## Finding the biaxial strain in the (001) plane that gives HfO2 (P4_2/nmc) a chosen density

Which biaxial strain in the (001) plane gives HfO2 (P4_2/nmc) a density of 10.53 g/cm³, within 0.01 g/cm³? We answer this with PBE calculations in GPAW 26.7.0. We treat the settings as a discrete list: -1.5, -1, -0.5 and 0 %. A run at any value outside this list is not possible.

The first run, at 0 %, gives 10.29 g/cm³. The last value is too low, and stretching a crystal usually lowers its density. So we step to −0.5 %, where the calculation returns 10.37 g/cm³. We fit a straight line to the last two runs and read off about −1.50 %. The run at −1.5 %, nearest to that, gives 10.53 g/cm³. With this value inside the tolerance, the search is complete after three runs.